We're looking among 9 crystals of space group R-3m for one with a minimum direct gap of 0.38 eV, give or take 0.06 eV. Each candidate is calculated with LDA (VWN) in FLEUR, one after the other. One thing to keep in mind: the structures were relaxed beforehand with a different method, r2SCAN+D3(BJ). What we already know for every candidate is the mean atomic mass, listed here.

| candidate | mean atomic mass (u) |
|---|---|
| CdBr2 | 90.74 |
| HfS2 | 80.87 |
| GaS | 50.89 |
| Bi2S3 | 102.83 |
| Bi2Te3 | 160.15 |
| La2GeBr2 | 102.05 |
| Bi2Te2S | 141.04 |
| SnS2 | 60.94 |
| Bi2TeSe2 | 140.70 |

For crystals of space group R-3m, the mean atomic mass and the minimum direct gap have mostly moved in opposite directions in earlier results: a higher mean atomic mass, a smaller minimum direct gap. That tells us where to look next. First we calculate GaS. The result is 1.35 eV. Too high. We go to a higher mean atomic mass and take CdBr2, whose mean atomic mass is 90.74 u. That gives 2.66 eV. The rule of thumb doesn't hold for CdBr2: the result got further from the target, so other things matter besides the mean atomic mass. Since that's too high, we look for a higher mean atomic mass. For Bi2Te3 the mean atomic mass is 160.15 u, and the result is 0.34 eV. That is within the tolerance, so this crystal is the one we were looking for, found after three runs.